**Search over biaxial strain in the (001) plane for a specified density of ZrHf2TiO8 (C222)**

The aim is to establish, by PBE calculations in CP2K, the biaxial strain in the (001) plane at which the density of ZrHf2TiO8 (C222) equals 6.24 g/cm³ to within 0.01 g/cm³. Runs are limited to 0, +1.2, +2.4 and +3.6 %, and no intermediate settings are available.

The first run, at +1.2 %, gives 6.29 g/cm³.

The result stands too high, and stretching a crystal usually lowers its density. On that basis +3.6 % is chosen next and gives 6.19 g/cm³.

The last two runs, joined by a straight line, point to about +2.4 %. The run at +2.4 %, the nearest available, gives 6.24 g/cm³.

That lies within tolerance, and no further runs are needed.